## Biaxial strain in the (100) plane and the volume per atom of HfTaSi2O8 (C2/m): locating a target value

The task is to find the biaxial strain in the (100) plane at which HfTaSi2O8 (C2/m) has a volume per atom of 12.33 Å³. A deviation of 0.01 Å³ is allowed. Each run is a calculation with PBE+D3(BJ), done in the unnamed code. Calculations are available only at -2.25, -1.5, -0.75 and 0 %.

Start with 0 %. The calculation returns 12.42 Å³. The value so far is too high. We know that stretching a crystal usually gives it more volume. So the next setting is -0.75 %, on the side this points to. It gives 12.33 Å³. This value is close enough to the target of 12.33 Å³. The search stops here.